**Matching a required density across crystals that contain tantalum**

Which of the 11 crystals that contain tantalum has a density of 11.354 g/cm³, within 0.300 g/cm³? To answer this, candidates were calculated one after another with PBEsol in VASP. The mean atomic mass of every candidate is known in advance and is given in the following table.

```
candidate          mean atomic mass (u)
ZrTi2Ta2N5 (R3m)                     62
TiTaB4 (P6/mmm)                      45
LiTa2CuO6 (R3)                       53
TaCuS3 (Pnma)                        68
TiTa2B6 (R-3m)                       53
Li2TaAgO4 (P-6m2)                    46
Na2Ta4O11 (R-3c)                     56
Ta2Re3 (R-3m)                       184
Ta2NbMoC4 (C2/m)                     75
Ta5VN6 (P-6)                         87
Ta2VC3 (I4/mmm)                      75
```

The selection relied on a trend seen in earlier results for crystals that contain tantalum, in which a higher mean atomic mass usually accompanies a higher density. Na2Ta4O11 was calculated first, with a density of 7.685 g/cm³. Since the value was too low, Ta5VN6 was calculated next, its mean atomic mass of 87 u being higher. The result was 13.193 g/cm³. Since the value was too high, TaCuS3 was calculated next, its mean atomic mass of 68 u being lower. The result was 5.953 g/cm³. The result lies below the target. The next candidate, Ta2NbMoC4, has a higher mean atomic mass (75 u) and gave 11.524 g/cm³. This crystal thus satisfies the target of 11.354 g/cm³ and concludes the search.